# Search over biaxial strain in the (0001) plane for a target band gap in BiTeCl (P6_3mc)

The target is a band gap of 1.014 eV for BiTeCl (P6_3mc), with a tolerance of 0.010 eV. We vary the biaxial strain in the (0001) plane and compute each setting with LDA in GPAW. The structures come from a prior relaxation with PBE+D3(BJ). The setup permits runs at -0.8, 0, +0.8 and +1.6 %. No intermediate or further settings enter the calculation.

At 0 %, the first calculation yields 1.070 eV. Too high. A single run gives no direction, so we add a run at +1.6 %, which yields 0.944 eV. The last two runs define a line that meets the target at roughly +0.71 %. We take the nearest setting, +0.8 %, and get 1.007 eV. This lies within the tolerance, and the search ends after three runs.